Searching crystals that contain titanium for a target transverse speed of sound

This search goes through 11 crystals that contain titanium until one reaches a transverse speed of sound of 4.1 km/s within 0.1 km/s. Calculations use PBEsol in the unnamed code, one candidate at a time.

The table lists the volume per atom of each candidate, taken from earlier calculations.

| candidate | structure | volume per atom (Å³) |
|---|---|---|
| Ti6NO2 | P-31m | 11.85 |
| Ti2TaC2N | P-3m1 | 10.07 |
| HfTiC | R3m | 14.37 |
| TiNi6Si4 | P-6m2 | 11.66 |
| TiVO4 | I-4m2 | 10.92 |
| ZrTiGe | R3m | 19.62 |
| Ti2RuMo | P4/mmm | 14.70 |
| HfTiWC3 | P3m1 | 10.72 |
| TiCoN2 | P3m1 | 9.54 |
| BaSrHfTiO6 | Pmmm | 13.12 |
| TiIr2WO8 | Immm | 10.72 |

The choice of candidate follows a trend seen in earlier results for crystals that contain titanium: a larger volume per atom mostly comes with a lower transverse speed of sound.

The search begins with Ti2RuMo, whose transverse speed of sound is 3.2 km/s. The result is below the target. We move to a smaller volume per atom and try TiNi6Si4 (11.66 Å³), which gives 3.5 km/s. Since the value is too low, we choose TiCoN2, whose volume per atom is smaller at 9.54 Å³. The result is 4.1 km/s. This crystal matches the target of 4.1 km/s, and the search ends after three runs.